Share of In replaced by Al as a means to set the band gap of InN (zinc blende)

At which share of In replaced by Al does the band gap of InN (zinc blende) reach 2.7 eV, within 0.2 eV? We answer this with PBE calculations in SIESTA 5.4.2. The underlying crystal structures were obtained by relaxation with PBEsol. The accessible settings are restricted to 0, 25, 50, 75 and 100 %.

At 50 %, the result is 1.3 eV.

The result lies below the target. To find the direction, we calculate at 75 % and obtain 2.7 eV.

With this result within tolerance, the search for 2.7 eV ends.